# Selection by transverse speed of sound within a set of crystals of space group P6_3/mmc that contain chromium

Among 14 crystals of space group P6_3/mmc that contain chromium, which one has a transverse speed of sound of 2.4 km/s? The tolerance is 0.1 km/s. Candidates are calculated one after another with PET-OMat-S in UPET. The volume per atom of each candidate is known from earlier calculations. The values are listed below.

```
candidate	volume per atom (Å³)
Cr2AlN	11.04
Nb2CrCo3	12.95
Cr4AlN3	10.04
CrMoC2	9.38
Cr3Sn	14.16
CrMoN2	9.06
Ti3CrC2	12.09
VCrN2	8.40
CrNiGe	12.77
GdCrGe3	18.50
CrCoSi	11.38
MgCrN2	8.62
ScCr2	14.86
Ti4CrN3	11.13
```

Earlier results for crystals of space group P6_3/mmc that contain chromium show that those with a larger volume per atom mostly have a lower transverse speed of sound. This trend guides the choice of candidates.

Candidate one is MgCrN2. Its calculated transverse speed of sound is 6.1 km/s. Too high, so we move to a larger volume per atom. The candidate is ScCr2, at 14.86 Å³. The calculation yields 2.3 km/s. The tolerance is met by this crystal. The search took two runs in total.